The task is to identify which of 11 crystals that contain germanium has a density within 0.200 g/cm³ of 6.098 g/cm³, calculating the density with PBE in GPAW for one candidate at a time. Already available is the mean atomic mass of every candidate, as shown below.

```
candidate  structure  mean atomic mass (u)
Ti4GeC3        P-43m                    38
ZrGeO4        P2_1/m                    38
HfGe3F10        Pmmm                    42
Pd4Si3Ge          R3                    73
Zr3GeO8         Cmmm                    40
ZrTiGe2O6       Amm2                    38
Ge13Sn            Cm                    76
TaW2Si5Ge         Cm                    85
Lu2AgGe2      P4/mbm                   121
Si3Ge8Pb3         Cm                    92
CaCo2Ge2      I4/mmm                    61
```

Earlier results show a trend for crystals that contain germanium. Those whose mean atomic mass is higher mostly have a higher density, and this guides the selection.

1. Candidate 1, ZrTiGe2O6, yields 4.584 g/cm³.
2. Since the value is below the target, the next candidate has a higher mean atomic mass: CaCo2Ge2 at 61 u, giving 6.134 g/cm³.

This value matches the target of 6.098 g/cm³ within the tolerance, so the search ends with this crystal.